We search 11 crystals of space group C2/c that contain oxygen for one with a bulk modulus of 51 GPa to within 4 GPa. Candidates are calculated one after another using MACE-MPA-0 in MACE. Earlier calculations provide the formation energy for every candidate. These values are collected below.

```
candidate  formation energy (eV/atom)
MgZnSi2O6                      -2.693
Li2PbO2                        -1.534
Au2GeO2                        -0.500
ScInSi2O7                      -2.867
HfSi2O6                        -3.203
LaScO3                         -3.674
CaAg2O2                        -1.284
YScSi2O7                       -3.346
Cu2GeO2                        -0.769
Cs4SnO4                        -1.576
GeSnO3                         -1.623
```

Among crystals of space group C2/c that contain oxygen, a higher formation energy has mostly gone together with a lower bulk modulus in earlier results, and the choice of candidates is guided by this. Starting with LaScO3, we obtain a bulk modulus of 140 GPa. The result lies above the target. Moving to a higher formation energy, we calculate Cs4SnO4 (formation energy -1.576 eV/atom) and find 27 GPa. Because this is too low, the search moves to GeSnO3, a crystal with a lower formation energy of -1.623 eV/atom. Its result is 53 GPa. This crystal is therefore the one that was sought, and the search ends after three runs.